One of 12 single layers is to be found whose effective hole mass is 1.2 mₑ, to within 0.1 mₑ. PBEsol calculations in VASP treat one candidate at a time. The band gap of each candidate is known from earlier calculations and listed below.

```
candidate,band gap (eV)
Zn3Si2PbCl18,1.5
Sb2SeS2,0.8
CdBiSe2Cl,0.8
CrSBr,0.4
GaIn2Sb3S9,1.0
Ga3P2N,1.2
W2MoTe3Se2S,1.4
AlN,3.0
PbTiO3,2.8
Ga3H2N3,1.0
GaN,2.4
Hg2Sb2Se5S,0.7
```

Earlier results for single layers show that those with a larger band gap mostly have a larger effective hole mass. This guides the choice.

1. Starting with W2MoTe3Se2S, the calculation gives 0.6 mₑ.
2. Since the value is too low, the next candidate has a larger band gap: GaN, with 2.4 eV. Result: 1.2 mₑ.

That is the crystal we were looking for, found after two runs.